Among 11 crystals that contain lanthanum, one with an elastic constant C44 of 39.50 GPa to within 1.00 GPa is sought. Each candidate in turn is calculated with SevenNet-0 in SevenNet. For each candidate the mean nearest-neighbour distance is already known from earlier work of this kind and appears in the table that follows.

```
candidate                  mean nearest-neighbour distance (Å)
La2ZrPbO6 (R-3)                                          2.225
LaAgTe2 (R-3m)                                           3.130
Cs2LiLaF6 (Fm-3m)                                        2.434
La2TiPbO6 (R-3)                                          2.131
LaFeS3 (cubic perovskite)                                2.445
LaTaSn2O6 (R-3)                                          2.135
LiLa3In4 (I4mm)                                          3.198
CsLaPb2O6 (P4/mmm)                                       2.335
La3ScIn4 (I4mm)                                          3.194
La2HfPbO6 (R-3)                                          2.202
NaLaTi2O6 (P4/mmm)                                       2.100
```

Earlier results for crystals that contain lanthanum show that those with a larger mean nearest-neighbour distance mostly have a lower elastic constant C44. This relation guides the choice among the candidates.

1. The search starts with La2ZrPbO6, which gives 33.58 GPa.
2. To raise the value, a crystal with a smaller mean nearest-neighbour distance is needed. NaLaTi2O6, with 2.100 Å, gives 72.62 GPa.
3. The last two results, joined by a straight line, point to a mean nearest-neighbour distance of about 2.206 Å. The next candidate is La2HfPbO6, whose mean nearest-neighbour distance of 2.202 Å comes closest, and it gives 31.01 GPa.
4. By a linear estimate, a mean nearest-neighbour distance of about 2.181 Å should meet the target. Among the remaining crystals, LaTaSn2O6 lies nearest with 2.135 Å. Its result is 38.82 GPa.

The value matches 39.50 GPa within the tolerance, so this is the crystal sought.